Runs with HSE06@PBE in GPAW determine the biaxial strain in its plane at which SnS2 (single layer) has an ionisation energy of 7.624 eV, within 0.010 eV. The geometries rest on a prior relaxation with r2SCAN, a different method from the one used for the values. Runs are possible at 0, +1.5, +3 and +4.5 % only.

Starting at 0 %, the calculation gives 7.367 eV. The opening run takes the outermost setting and falls short of the target. No setting lies further out, so the next candidate is +3 %. It gives 7.555 eV. A linear estimate from the last two runs puts the target near +4.1 %. The run at +4.5 %, the closest setting available, gives 7.623 eV. The value falls within the tolerance of the target, which ends the search.